**Search among crystals that contain indium for a target formation energy**

This section describes how I searched 13 crystals that contain indium for a formation energy of -0.521 eV/atom (within 0.050 eV/atom), computing the formation energy for each candidate in turn with PBEsol in VASP 6.6.1. Each candidate's mean nearest-neighbour distance was already available from earlier calculations. I list them here.

| candidate | structure | mean nearest-neighbour distance (Å) |
|---|---|---|
| Y2Sc5InN8 | Pm | 2.2599 |
| GaInN2 | Cmmm | 2.1610 |
| YAlInN3 | P2_1 | 1.9967 |
| Al3In5N8 | P3m1 | 2.0009 |
| Zr2InN | P6_3/mmc | 2.4661 |
| In2NiAg | P3m1 | 2.6729 |
| In8As5P3 | P2 | 2.5825 |
| Al5InSb2As4 | C222 | 2.5210 |
| Al2Ga9InN12 | P31m | 1.9352 |
| Sc3In | Cu3Au type | 3.1551 |
| AlGa2InSb4 | Pmm2 | 2.6798 |
| Ga5InP6 | P3m1 | 2.3705 |
| In5AuS8 | F-43m | 2.5055 |

Among crystals that contain indium, a larger mean nearest-neighbour distance has mostly gone with a higher formation energy in earlier results, and I chose candidates accordingly.

The first candidate is Zr2InN, whose formation energy comes out as -1.240 eV/atom.

Because this is too low, I picked Sc3In next, with a larger mean nearest-neighbour distance (3.1551 Å). The calculation yields -0.315 eV/atom.

To bring the result down, I turned to AlGa2InSb4, which has a smaller mean nearest-neighbour distance of 2.6798 Å. Its result is -0.093 eV/atom.

Against the rule of thumb, AlGa2InSb4 moved the result away from the target. The mean nearest-neighbour distance evidently does not determine the outcome alone, and the search continued. Since the result exceeds the target, the next candidate has a smaller mean nearest-neighbour distance. I took In5AuS8 (2.5055 Å) and obtained -0.524 eV/atom.

This crystal is therefore the one I was looking for.